The aim was to find the shear strain between [11-20] and [0001] that brings the mean nearest-neighbour distance of InAlSb2 (R3m) to 2.740 Å, within 0.001 Å. I calculated it with PBE in VASP. I can only run the calculation at the following settings: 0, +2.25, +4.5 and +6.75 %.

A first calculation at +4.5 % gives 2.733 Å. That is too low, and one run does not show which way to go, so I made a second run at 0 %. It gives 2.740 Å. The result meets the target of 2.740 Å within the tolerance, so the search ends after two runs.